# Screening crystals of two elements by effective hole mass

The search covers 10 crystals of two elements and seeks an effective hole mass of 0.61 mₑ, within 0.09 mₑ, using LDA in GPAW 26.7.0 for one candidate after another. The calculations use crystal structures relaxed beforehand with another method, r2SCAN+D3(BJ).

For each candidate, the band gap is already known from earlier calculations:

| candidate | structure | band gap (eV) |
|---|---|---|
| BeBr2 | Ibam | 4.94 |
| BiCl | C2/m | 0.32 |
| TeCl | C2/m | 0.54 |
| Bi2S3 | Pnnm | 0.45 |
| ZrI4 | P2/c | 1.68 |
| CuI | P3m1 | 1.37 |
| SiBr4 | P2_1/c | 3.81 |
| GaTe | C2/m | 0.87 |
| SO2 | Aea2 | 2.38 |
| BeCl2 | Ibam | 6.12 |

The search relies on a trend from earlier results for crystals of two elements: where the band gap is larger, the effective hole mass is mostly larger as well. The first candidate is SO2. Its effective hole mass is 1.89 mₑ. Since the value lies above the target, the search picks BiCl, whose band gap of 0.32 eV is smaller. It gives 0.26 mₑ. A straight line through the last two results puts the target at a band gap of about 0.76 eV. Among the remaining candidates, GaTe comes nearest (0.87 eV) and gives 0.30 mₑ. The value is too low, so CuI, with a larger band gap of 1.37 eV, comes next and gives 0.63 mₑ. This matches the target of 0.61 mₑ, and the search ends after four runs.